Looking among crystals that contain tellurium for a given maximum zone-centre phonon frequency without LO shift

I go through 10 crystals that contain tellurium one by one, calculating the maximum zone-centre phonon frequency without LO shift with r2SCAN in VASP, until one is within 10 cm⁻¹ of 238 cm⁻¹.

The volume per atom of every candidate is known from earlier calculations. I list them here.

| candidate | structure | volume per atom (Å³) |
|---|---|---|
| CaTeO4 | Cmcm | 15.29 |
| Sn2TeSe | P4/mmm | 29.92 |
| MgTe | NiAs type | 26.26 |
| TlBiTe2 | R-3m | 35.68 |
| La2TeO2 | I4/mmm | 22.40 |
| CdSnTe2 | P4/mmm | 29.99 |
| LaTeCl | P4/nmm | 28.77 |
| HgPbTeS | P3m1 | 34.96 |
| HgPb2TeS2 | P3m1 | 31.32 |
| CaTe | rock salt | 32.61 |

My choice follows earlier results for crystals that contain tellurium, in which a larger volume per atom mostly came with a lower maximum zone-centre phonon frequency without LO shift. The first crystal I calculate is CdSnTe2, with a maximum zone-centre phonon frequency without LO shift of 99 cm⁻¹. Below target, so I go to MgTe, with a smaller volume per atom of 26.26 Å³, and get 309 cm⁻¹. The linear estimate from the last two results is a volume per atom of roughly 27.52 Å³. The closest remaining candidate is LaTeCl, at 28.77 Å³. Result: 236 cm⁻¹. It matches 238 cm⁻¹ within the tolerance, so this is the crystal I wanted.